# Finding the biaxial strain in the (001) plane that gives WB (I4_1/amd) a chosen density

The aim is to find the biaxial strain in the (001) plane that brings the density of WB (I4_1/amd) to 15.230 g/cm³ within 0.030 g/cm³. We calculate this with MACE-MPA-0 in MACE. We compute this quantity only at -1.6, -0.8, 0, +0.8 and +1.6 %.

We start at +1.6 % and obtain 15.179 g/cm³. The value so far is too low. Since stretching a crystal usually lowers its density, the next run uses 0 %, which gives 15.439 g/cm³. With the target between the values at 0 % and +1.6 %, the next run goes to +0.8 %. It yields 15.313 g/cm³. The search ends without a match. Setting +1.6 % gives the closest result, 15.179 g/cm³, while the target of 15.230 g/cm³ falls between the values for +0.8 % and +1.6 %. Interpolating linearly, we estimate that the target corresponds to about +1.30 %.